This search covers 11 crystals that contain gallium. The aim is a transverse speed of sound of 3.91 km/s, within 0.06 km/s, calculated with LDA in SIESTA, one crystal after another.

Known beforehand for all candidates, the mean atomic mass is:

\begin{tabular}{lr}
\hline
candidate & mean atomic mass (u) \\
\hline
GaPb2SbO6 (P4/mmm) & 70.2 \\
Al2GaSb2As (P3m1) & 73.7 \\
ZnGaAu (half-Heusler) & 110.7 \\
GaInAs2 (P4/mmm) & 83.6 \\
GaAlP2 (P-4m2) & 39.7 \\
Ga2InAs2P (P3m1) & 72.5 \\
Ga2RhRu (Heusler) & 85.9 \\
GaPd (CsCl type) & 88.1 \\
GaInN2 (P3m1) & 53.1 \\
GaAs (wurtzite) & 72.3 \\
Ga4SbP3 (Amm2) & 61.7 \\
\hline
\end{tabular}

Among crystals that contain gallium, a higher mean atomic mass mostly goes with a lower transverse speed of sound, according to earlier results. The search uses this to pick candidates.

We begin the search at GaPd, which yields 1.74 km/s.

We need a higher value and turn to GaAlP2, with a lower mean atomic mass of 39.7 u. It returns 3.91 km/s.

That settles it. This crystal is the one sought, found after two runs.